**Step by step: setting the band gap of Cs2Au2I3Cl3 (Fmm2) with the strain along [001] under uniaxial stress**

Our goal is a band gap of 0.78 eV for Cs2Au2I3Cl3 (Fmm2), within 0.02 eV, and the setting we can change is the strain along [001] under uniaxial stress. We find it by running PBE calculations in GPAW 26.7.0. Before we look for an answer, keep in mind that calculations can only be run at a fixed set of settings, namely -3.6, -2.4, -1.2 and 0 %.

To start, we run the calculation at 0 %. It gives 1.05 eV. A value that is too high at an extreme setting narrows the search a good deal: only the settings on one side are left. Following this, we move on to −1.2 %. The calculation gives 0.95 eV. If we draw a straight line through the last two results, it meets the target at roughly −3.2 %. We take the closest available setting, −3.6 %, and get 0.61 eV. The last two runs define a straight line, and that line reaches the target near −2.4 %. The closest setting on offer is −2.4 %. It gives 0.79 eV. That result lies within the tolerance, and we can stop here. The search took four runs.

The following table gathers the runs we have just walked through, from first to last.

| strain (%) | band gap (eV) |
|---|---|
| 0 | 1.05 |
| −1.2 | 0.95 |
| −3.6 | 0.61 |
| −2.4 | 0.79 |